The pressure at which AlGaIn2O6 (R3) reaches a target lattice parameter c

At which pressure does the lattice parameter c of AlGaIn2O6 (R3) come to 13.960 Å, within 0.010 Å? We determine this with PBE+D3 in CP2K. Only the settings 0, 2, 4, 6 and 8 GPa are open to calculation.

The first run, at 6 GPa, gives 13.994 Å.

So far the result is too high, and pressure usually shortens the lattice parameters. The search therefore continues with 8 GPa and obtains 13.935 Å. No available setting meets the target. The neighbours 6 GPa and 8 GPa bracket 13.960 Å, yet both miss it by more than the tolerance. 8 GPa comes closest, at 13.935 Å, and linear interpolation places the target near 7.2 GPa.